# Strain along [111] under uniaxial stress as a control parameter for the volume per atom of BP (zinc blende)

This section determines which strain along [111] under uniaxial stress brings the volume per atom of BP (zinc blende) to 11.85 Å³ within 0.02 Å³, using PET-OMat-S in UPET 0.3.1. Calculations are available only at -2.4, -1.2, 0, +1.2 and +2.4 %.

At 0 %, the starting point, the value is 11.74 Å³.

So far the value is too low. It is known that stretching a crystal usually gives it more volume. The next run accordingly used +2.4 % and obtained 11.97 Å³.

A linear estimate from the last two runs places the target near +1.1 %. The closest setting that can be used is +1.2 %, and it yields 11.85 Å³.

This lies within the tolerance, and the search ends after three runs.